I search for the share of Si replaced by Al that gives SiGe2 (C2/m) a lattice parameter c of 5.638 Å (tolerance 0.002 Å), calculating with MACE-MPA-0 in MACE. I can only run the calculations at 0, 8.33, 12.5 and 25 %.

I start at 25 %, which gives 5.660 Å. With the first run at an end of the range and its value too high, only settings on one side remain. I tried 12.5 % and got 5.638 Å. Close enough to 5.638 Å. I stop the search after two runs.